Calculations with PBEsol in VASP locate the biaxial strain in the (110) plane at which the minimum direct gap of Sc2CuAgCl8 (P-4) comes to 2.095 eV, accepting a deviation of 0.009 eV. We compute this quantity only at 0, +1.5, +3 and +4.5 %.

We start at 0 % and obtain 2.289 eV. Because the first run sits at an extreme setting and its value exceeds the target, every remaining candidate lies on one side. The next run uses +1.5 % and yields 2.225 eV. The straight line through the two most recent points crosses the target at roughly +4.5 %. Running at +4.5 %, as close as the settings allow, gives 2.099 eV. This run satisfies the tolerance and completes the search.